This search covers 11 crystals of four elements. The goal is a band gap of 1.70 eV, within 0.10 eV. Each candidate is calculated in turn with SCAN in VASP 6.6.1.

For every candidate, the mean atomic mass is already available. The list follows.

| candidate | structure | mean atomic mass (u) |
|---|---|---|
| TaNbCN | Pmm2 | 75.0 |
| GaInSbN | R3m | 80.1 |
| In3AsPN | P3m1 | 77.4 |
| BaHf2PbO6 | Pmm2 | 79.8 |
| SrNbAsO6 | P312 | 39.0 |
| AlGaInN3 | Cm | 42.3 |
| Al3Ga2In3N8 | Pm | 42.3 |
| Ba2ZrPbO6 | P4/mmm | 66.9 |
| HfTiSiC | Pmn2_1 | 66.6 |
| AlInAsP | R3m | 61.9 |
| LuIn2Bi2As | P-6m2 | 149.6 |

For crystals of four elements, earlier data link mean atomic mass and band gap in opposite directions. A higher mean atomic mass mostly comes with a smaller band gap. The search follows this link.

The search starts with SrNbAsO6. The result is 2.68 eV.

The value exceeds the target. The search moves to a higher mean atomic mass. AlInAsP has 61.9 u and gives 1.66 eV.

This crystal is the one that was searched for.